This study searches for the pressure that brings the density of Nb2WC3 (P-3m1) to 10.37 g/cm³, to within 0.01 g/cm³, using PBE calculations in VASP. Only the settings 0, 2.5, 5, 7.5 and 10 GPa were available for the runs.

The search begins at 0 GPa, with a result of 10.22 g/cm³.
At this point the result is too low. It is known that pressure raises the density. This points the search toward 2.5 GPa, where the value is 10.30 g/cm³.
According to a straight line through the previous two runs, the target lies at about 4.7 GPa. At 5 GPa, the setting closest to this, the calculation gives 10.37 g/cm³.
That value is close enough to the target of 10.37 g/cm³, and no further runs are needed.